The goal is to find the biaxial strain in the (100) plane that gives Zr3HfO8 (C222) a density of 5.47 g/cm³, within 0.01 g/cm³. Calculations with PBE in CP2K are used for this. Runs are possible only at the following settings: -1.5, 0, +1.5 and +3 %.

A first run is made at 0 %. It gives 5.52 g/cm³. So far the result is too high. Since stretching a crystal usually lowers its density, the next setting should be +1.5 %. The run with +1.5 % gives 5.47 g/cm³. This is within the tolerance. The search is complete.